**Which of the crystals of space group Cmmm that contain oxygen has the bulk modulus we want**

The question was which of 9 crystals of space group Cmmm that contain oxygen comes to a bulk modulus of 212.8 GPa, within 3.0 GPa. I calculated the bulk modulus one candidate at a time with PBE in VASP 6.6.1.

Each candidate's volume per atom was already available from earlier calculations, and the table below lists them.

```json
[
  {"candidate": "YTaO4", "volume per atom (Å³)": 13.53},
  {"candidate": "SiGeO4", "volume per atom (Å³)": 8.87},
  {"candidate": "Mg3GeO4", "volume per atom (Å³)": 10.72},
  {"candidate": "ScTaO4", "volume per atom (Å³)": 12.19},
  {"candidate": "LaTaO4", "volume per atom (Å³)": 15.04},
  {"candidate": "MnGeO4", "volume per atom (Å³)": 9.64},
  {"candidate": "KLiTa2O6", "volume per atom (Å³)": 12.71},
  {"candidate": "ZnCdO2", "volume per atom (Å³)": 15.29},
  {"candidate": "ScTaN2O", "volume per atom (Å³)": 16.58}
]
```

The choice was guided by earlier results for crystals of space group Cmmm that contain oxygen, where those with a larger volume per atom mostly have a lower bulk modulus. To begin with I took ScTaO4, which gave 187.4 GPa. Since the result was below the target, I moved to Mg3GeO4, with a smaller volume per atom of 10.72 Å³, and got 138.6 GPa. Mg3GeO4 did not behave as the rule of thumb suggested and moved the result away from the target. Evidently the volume per atom is not the whole story, and I kept going. Being too low, the result pointed to a crystal with a smaller volume per atom. That was SiGeO4, at 8.87 Å³, with a result of 236.9 GPa. From a straight line through the last two results I estimated a volume per atom of about 9.32 Å³, and MnGeO4, at 9.64 Å³, was the closest one still untried. Its result was 214.7 GPa. That makes this crystal the one being looked for, and the search stops here.